For 10 crystals of space group C2/m, the question is which one has an effective hole mass of 2.72 mₑ within 0.10 mₑ. Runs use PBE+D3(BJ) with GPAW 26.7.0, one crystal at a time. Earlier calculations give the band gap of each candidate, listed below.

```
candidate	band gap (eV)
ZrHfN2Cl2	1.96
GaTe	0.78
ZrHf2S6	0.76
AlAgCl4	2.92
ZrHf2TiS8	0.35
Bi4TeS5	0.61
Ti3Br4Cl2F6	0.71
BiS2	0.99
GaAgCl4	1.88
NbBiBr8	0.39
```

The candidates are crystals of space group C2/m. Earlier results for crystals of space group C2/m indicate that a larger band gap mostly comes with a larger effective hole mass, and this guides which candidate is tried. ZrHf2TiS8 comes first and gives 0.58 mₑ. This is too low, so a crystal with a larger band gap is next: ZrHfN2Cl2, with 1.96 eV. It gives 0.95 mₑ. The result falls short of the target. Next is AlAgCl4, whose band gap is larger at 2.92 eV, and it gives 3.04 mₑ. No untried candidate has a band gap between 1.96 eV and 2.92 eV, the interval indicated by the search rule and the results obtained. The search stopped after three runs. Closest value: 3.04 mₑ, for AlAgCl4.